Among 11 crystals that contain zinc, one with a mean nearest-neighbour distance of 1.877 Å, within 0.030 Å, was sought. Each candidate was calculated in turn with PBEsol in VASP.

Each candidate's mean atomic mass, known beforehand, is given in the table below.

| candidate | mean atomic mass (u) |
|---|---|
| Zn4PbTe4Se (R3m) | 106 |
| MgZn3O4 (P3m1) | 36 |
| MgZn2Hg (Heusler) | 89 |
| MgZn5Te6 (P3m1) | 93 |
| Mg2Zn9SnO12 (P31m) | 39 |
| TiZnF6 (R-3) | 28 |
| ScZn2Ge2 (I4/mmm) | 64 |
| MgZn3O4 (Pc) | 36 |
| Sc2ZnPd (Heusler) | 65 |
| ZnHgSiSe2S2 (C2) | 74 |
| CaZn2P2 (P-3m1) | 47 |

Among crystals that contain zinc, earlier results had shown that the mean nearest-neighbour distance was mostly larger where the mean atomic mass was higher. The candidates were picked with this in mind.

1. The calculation for ZnHgSiSe2S2, taken first, gave 2.285 Å.
2. Being too high, the result pointed to a lower mean atomic mass. CaZn2P2 (47 u) was calculated next and gave 2.506 Å.
3. With CaZn2P2, the result moved away from the target despite its mean atomic mass. The rule of thumb did not hold here, and the search went on. Being too high, the result pointed to a lower mean atomic mass. TiZnF6 (28 u) was calculated next and gave 1.892 Å.

This one fell within the tolerance and was taken as the result of the search for 1.877 Å.